I wanted to find out which of 10 crystals that contain oxygen had a mean nearest-neighbour distance of 1.849 Å, within 0.020 Å. The candidates were calculated one at a time with SevenNet-l3i5 in SevenNet. For all candidates, the mean atomic mass was already available, as shown in the table.

```json
[
  {"candidate": "CuPO2 (P4mm)", "mean atomic mass (u)": 31.63},
  {"candidate": "HfTi3O8 (P3m1)", "mean atomic mass (u)": 37.51},
  {"candidate": "Sr3ScNbO7 (I4mm)", "mean atomic mass (u)": 42.73},
  {"candidate": "BaZr2SnO6 (Amm2)", "mean atomic mass (u)": 53.45},
  {"candidate": "SiGeO4 (Cmmm)", "mean atomic mass (u)": 27.45},
  {"candidate": "CaRuTeO2 (P4/mmm)", "mean atomic mass (u)": 60.15},
  {"candidate": "Sc2TiSiO7 (Cm)", "mean atomic mass (u)": 25.26},
  {"candidate": "ScBiO3 (Cm)", "mean atomic mass (u)": 60.39},
  {"candidate": "BaCeO2F2 (R3m)", "mean atomic mass (u)": 57.91},
  {"candidate": "LiTaO3 (P4/mbm)", "mean atomic mass (u)": 47.18}
]
```

The choice was guided by earlier results for crystals that contain oxygen, in which a higher mean atomic mass was mostly found together with a larger mean nearest-neighbour distance.

The first calculation was for BaZr2SnO6, and the result was 2.156 Å. To bring the value down, a candidate with a lower mean atomic mass was needed. The choice was CuPO2, at 31.63 u, and its result was 1.951 Å. The value was too high. The next candidate therefore had a lower mean atomic mass: Sc2TiSiO7, with 25.26 u, which gave 1.791 Å. The last two results, joined by a straight line, pointed to a mean atomic mass of about 27.57 u. The next candidate was therefore SiGeO4, with 27.45 u, and it gave 1.818 Å. The search was stopped because no untried candidate had a mean atomic mass between 27.45 u and 31.63 u, which was the range where the results and the search rule placed the wanted crystal. The nearest value found was 1.818 Å, for SiGeO4.